The question addressed was at what share of Al replaced by Sc the volume per atom of GaAl3N4 (Pm) would be 12.8 Å³, with a tolerance of 0.1 Å³. It was answered by a series of PBE calculations in VASP 6.6.1. Only the settings 0, 33.3, 66.7 and 100 % were accessible to the calculations.

The first run, at 0 %, gave 10.9 Å³. Because the opening run sat at an extreme of the range and its result fell short of the target, the search continued from the one side left open. Setting 66.7 % was tried next and yielded 12.8 Å³. The value was within the tolerance, so the search concluded after two runs.